## Searching crystals of space group R3m for a chosen shear modulus

The aim was to find, among 10 crystals of space group R3m, one whose shear modulus is 21.54 GPa to within 3.00 GPa, calculating candidates one after another with vdW-DF-C09 in SIESTA. Earlier calculations provide the mean nearest-neighbour distance for the candidates, as summarised in the table.

| candidate | mean nearest-neighbour distance (Å) |
|---|---|
| BiSb | 3.0299 |
| Zn2AsI | 2.4721 |
| InBSbP | 2.2131 |
| CdPbSeS | 2.8272 |
| GaAlAs2 | 2.4714 |
| ZnSiN2 | 1.7885 |
| GaBP2 | 2.0870 |
| GaAlSb2 | 2.6722 |
| Al2TeSe | 2.5721 |
| Al2PN | 2.0432 |

For crystals of space group R3m, earlier results show a lower shear modulus mostly where the mean nearest-neighbour distance is larger, so this trend guides the search.

A first calculation for GaBP2 yields a shear modulus of 77.94 GPa.

The value is above the target, and the next candidate therefore has a larger mean nearest-neighbour distance. For CdPbSeS, with 2.8272 Å, the result is 24.44 GPa.

The result falls within the tolerance, so this is the crystal the search was looking for.